At which biaxial strain in the (0001) plane does the maximum zone-centre phonon frequency without LO shift of BN (P-6m2) reach 1483.2 cm⁻¹, within 7.0 cm⁻¹? This was determined by rev-vdW-DF2 calculations in Quantum ESPRESSO. Calculations are available only at -2.4, -1.6, -0.8 and 0 %.

Starting at 0 %, the calculation returns 1350.0 cm⁻¹. With the first run at the outermost setting and its value too low, only settings on the opposite side are left to consider. The next run, at -1.6 %, gives 1440.9 cm⁻¹. The last two runs, joined by a straight line, point to approximately -2.34 %. At -2.4 %, the closest available setting, the value is 1487.9 cm⁻¹. As this lies within the tolerance around the target value, 1483.2 cm⁻¹, the search stops here after three runs.